We next determine the uniaxial strain along y that gives Pt (fcc) a volume per atom of 15.26 Å³, within 0.02 Å³, through a series of r2SCAN calculations in the unnamed code. Runs are available at -0.41, 0, +0.45, +5.45 and +5.86 % and at no other settings.

The first run, at 0 %, gives 15.31 Å³.

The value so far is too high. Since stretching a crystal usually gives it more volume, the next run moved to -0.41 %, which gave 15.25 Å³.

This meets the target of 15.26 Å³ within the tolerance, which concludes the search.

An interpolation between the runs places a value of exactly 15.26 Å³ at roughly -0.342 %.